Calculations with PBEsol in Quantum ESPRESSO 7.5 are used to determine the share of Ga replaced by B at which the band gap of GaN (zinc blende) equals 2.985 eV, within 0.100 eV. Runs can be performed at 0, 25, 50, 75 and 100 %, and at no other setting.

Run 1 is made at 75 % and gives 3.602 eV. This is above the target, and a single run does not show which way to go, so a second run is made at 50 %. It gives 3.006 eV. This meets the target within the tolerance. In total, two runs were needed.